# Screening crystals of two elements for a given volume per atom

Using PBE+D3(BJ) in VASP, calculate the volume per atom of 14 crystals of two elements one by one until one comes to 20.3 Å³ within 0.8 Å³.

Candidates with their known mean atomic mass:

```
candidate  structure  mean atomic mass (u)
EuS        rock salt                  92.0
CaSe            Cmmm                  59.5
PtS2        P6_3/mmc                  86.4
C3O            Fm-3m                  13.0
HfPd       CsCl type                 142.5
TiAl3           Pmm2                  32.2
SnTe             R3m                 123.2
WSe2              P1                 113.9
HfB4        P6_3/mmc                  44.3
H5C3             P-1                   5.1
GaN           P4/nmm                  41.9
CdS        rock salt                  72.2
SnSe            Cmcm                  98.8
InSb            R-3m                 118.3
```

Earlier results for crystals of two elements show that those with a higher mean atomic mass mostly have a larger volume per atom. Used this to choose the next candidate.

Began with HfB4 and got 9.0 Å³. The value is too low, so the next pick has a higher mean atomic mass. WSe2, with 113.9 u, gives 21.7 Å³. The last two results, joined by a straight line, meet the target at a mean atomic mass of about 106.2 u. Of the remaining crystals, SnSe (98.8 u) is closest. It gives 25.9 Å³. The result for SnSe runs counter to the rule and away from the target, which shows the mean atomic mass is not all that matters. The search goes on. Result above target. Next candidate CdS, whose mean atomic mass of 72.2 u is lower. It gives 20.0 Å³. Match found: this is the crystal that was looked for. Search closed.